The task was to identify, among 9 crystals that contain gallium, a crystal with a density of states near the Fermi level of 0.448 states/eV per atom ± 0.008 states/eV per atom. I calculated candidates one by one using PBEsol in GPAW.

The volume per atom of each candidate is known from earlier calculations and is listed below.

```
candidate  structure  volume per atom (Å³)
Ga2TeSe         R-3m                  22.1
HfGaNi         P-62m                  15.0
YGaH2Se2        Pmm2                  15.2
GaSb2As3        P3m1                  28.9
Ga5PtW2       P4/mmm                  15.3
GaFe2Co3      P4/mmm                  11.3
GaHg3         I4/mmm                  22.3
GaNi3Hg2      P4/mmm                  13.9
Ga4Pb         P4/nbm                  21.5
```

For crystals that contain gallium, earlier results show that a larger volume per atom mostly goes with a lower density of states near the Fermi level, and I choose the next candidate on that basis. My first calculation was for GaHg3. It gave 0.315 states/eV per atom. Since the value falls short of the target, I took Ga5PtW2, whose volume per atom is smaller at 15.3 Å³. The result was 0.534 states/eV per atom. Since the value exceeds the target, I took Ga4Pb, whose volume per atom is larger at 21.5 Å³. The result was 0.449 states/eV per atom. With this result inside the tolerance, I have found the crystal, after three runs.